# Biaxial strain in the (100) plane as a control parameter for the mean nearest-neighbour distance of Sr3SiO (Imma)

The mean nearest-neighbour distance of Sr3SiO (Imma) was calculated with VASP at the HSE06 level for several values of the biaxial strain in the (100) plane, until a value of 2.662 Å was reached within 0.001 Å. The available settings are restricted to -0.5, 0, +0.5 and +1 %.

A value of 2.669 Å resulted from the initial run at 0 %. The value obtained so far was too high. Since stretching a crystal usually moves its atoms apart, the search moved to -0.5 %, which gave 2.662 Å. The target of 2.662 Å is thus met within the tolerance, and the search was concluded after two runs.